The task is to find the share of Se replaced by S at which SrSe (rock salt) has a density of 4.406 g/cm³, to within 0.050 g/cm³. Calculations with PET-OMat-S+D3(BJ), performed in UPET, provide the answer. Calculations can be carried out only at the following settings: 0, 25, 50, 75 and 100 %.

Starting at 0 %, the value comes out as 4.601 g/cm³. An initial value above the target, obtained at the limit of the range, left settings on only one side to try. Next was 25 %: 4.386 g/cm³.

This agrees with the target of 4.406 g/cm³ within the tolerance, which concludes the search after two runs. If one interpolates between the runs, the value 4.406 g/cm³ itself corresponds to a setting of about 22.7 %.